Among 12 films with (11-20) faces that contain antimony, I looked for one with an ionisation energy of 3.53 eV, give or take 0.03 eV. Each candidate was calculated separately with PBEsol in VASP.

Earlier calculations give the following mean nearest-neighbour distance for the candidates:

\begin{tabular}{lrrr}
\hline
candidate & crystal structure & film & mean nearest-neighbour distance (Å) \\
\hline
AlGa2InSb4(11-20) & P3m1 & 8.8 Å & 2.66 \\
CaAlCuSb2(11-20) & P3m1 & 4.4 Å & 2.66 \\
Al4Ga2Sb3P3(11-20) & – & 9 Å, P at the surface & 2.45 \\
NaSbTeSe(11-20) & R3m & 10.6 Å & 2.80 \\
Al5Sb4As(11-20) & R3m & 4.3 Å & 2.56 \\
Ga2In3Sb2As3(11-20) & R3m & 6.5 Å & 2.58 \\
B5SbAs4(11-20) & R3m & 3.4 Å & 2.00 \\
GaBSbN(11-20) & R3m & 3.5 Å & 1.73 \\
Ga3SbAsP(11-20) & P3m1 & 6.1 Å & 2.43 \\
Al3Sb2As(11-20) & P3m1 & 10.6 Å & 2.55 \\
AlSb(11-20) & wurtzite & 10.9 Å & 2.65 \\
Na6BiSb(11-20) & P-6m2 & 13.4 Å & 3.08 \\
\hline
\end{tabular}

For films with (11-20) faces that contain antimony, earlier results suggest that those with a larger mean nearest-neighbour distance mostly have a lower ionisation energy. That helps narrow down which candidate to try.

The first candidate is NaSbTeSe(11-20), and its ionisation energy comes out at 4.62 eV. That's too high, so next is a crystal with a larger mean nearest-neighbour distance: Na6BiSb(11-20), at 3.08 Å. It gives 3.55 eV. It's within the tolerance, so this is the one. Total: two runs.